The task is to find, among 11 crystals that contain boron, a crystal whose density is 7.27 g/cm³, with a tolerance of 0.30 g/cm³. Each candidate is calculated in turn using PBEsol in GPAW.

The candidates, with their known mean atomic mass, are listed in the following table.

| candidate | structure | mean atomic mass (u) |
|---|---|---|
| CuBSe2 | I-42d | 58.07 |
| TaB | Cmcm | 95.88 |
| LuB6 | Pm-3m | 34.26 |
| LuMg2B6 | Cmmm | 32.05 |
| ScPb3B3 | R3m | 99.86 |
| CrAl2B2 | Imm2 | 25.52 |
| FeNiB | Fmmm | 41.78 |
| In5BP2N4 | P3m1 | 58.57 |
| GaBSb2 | R3m | 81.01 |
| InBSb2 | R3m | 92.29 |
| FeCoPt2B2 | Fmm2 | 87.76 |

Earlier results for crystals that contain boron show that those with a higher mean atomic mass mostly have a higher density. This guides the choice of the next candidate. The first candidate is InBSb2, whose density comes out as 6.06 g/cm³. Since the value falls short of the target, the next candidate should have a higher mean atomic mass. This is ScPb3B3, at 99.86 u, which yields 7.32 g/cm³. This is the crystal that was sought, so the search stops after two runs.